The volume per atom at which SnO (CsCl type) reaches a target pressure

For SnO (CsCl type), we search for the volume per atom that gives a pressure of −4.9 GPa within 0.1 GPa. The calculations use PBE in VASP. Only the settings 14.43, 14.891, 15.352, 15.361, 15.813, 16.273, 16.282 and 17.987 Å³ are open to calculation.

Our first run uses 15.352 Å³ and returns 0.3 GPa. So far the result is too high, and a smaller volume means a higher pressure. The search therefore continues with 16.273 Å³ and obtains −4.9 GPa. With this value inside the tolerance, no further run is needed.